Aim: find the share of Pt replaced by Au at which SrPtAs (P6_3/mmc) has a volume per atom of 24.864 Å³, within 0.030 Å³. The runs use MACE-MPA-0 in MACE 0.3.16. For reference, the available settings are 0, 25, 62.5, 75 and 100 %, and no others.

A first calculation at 0 % comes out at 23.980 Å³. Value too low on the first run, at the limit of the range. With only one side left to try, 25 % is the obvious next step. It returns 24.289 Å³. The last two runs, joined by a straight line, point to roughly 72 %. Running at 75 %, the nearest available, gives 24.951 Å³. Between 25 % and 75 % the value passes the target, so 62.5 % is tried next. Result: 24.787 Å³. Search ends without a match. The target of 24.864 Å³ falls between the results for 62.5 % and 75 %, adjacent settings, and both miss by more than the tolerance. Best available: 62.5 %, giving 24.787 Å³. Linear interpolation puts the target at roughly 68 %.